CoCuAu (P3m1): adjusting the pressure to obtain a set lattice parameter a

The question was at which pressure CoCuAu (P3m1) would have a lattice parameter a of 2.7257 Å, to within 0.0020 Å. Calculations with PBE in Quantum ESPRESSO were used to answer it. Calculations could be done only for the settings 0, 2.5, 5, 7.5 and 10 GPa, and no values between or beyond these were available.

At 10 GPa, the first calculation gave 2.6918 Å. At this point the value was too low. From physics, pressure usually shortens the lattice parameters. Following this, 5 GPa was run next and gave 2.7133 Å. A linear estimate from the last two runs put the target at about 2.1 GPa. The closest setting available was 2.5 GPa, and the run there gave 2.7255 Å. This was within the tolerance of the target, so the search ended.